For ZrMoSiGe (Pmmm), the question was at which pressure its mean nearest-neighbour distance would equal 2.6457 Å, within 0.0020 Å. It was answered with PBEsol calculations run in VASP. The calculations could be set up only at the following settings: 0, 3, 6 and 12 GPa.

The first calculation was done at 0 GPa and gave 2.6575 Å. At this point the result was too high. It is known that pressure usually brings the atoms closer together, so the search moved to 6 GPa. This gave 2.6356 Å. From the last two runs, a linear estimate placed the target near 3.2 GPa. The closest setting that could be used was 3 GPa, where the value was 2.6462 Å. That value was close enough to 2.6457 Å, and the search stopped there, having taken three runs.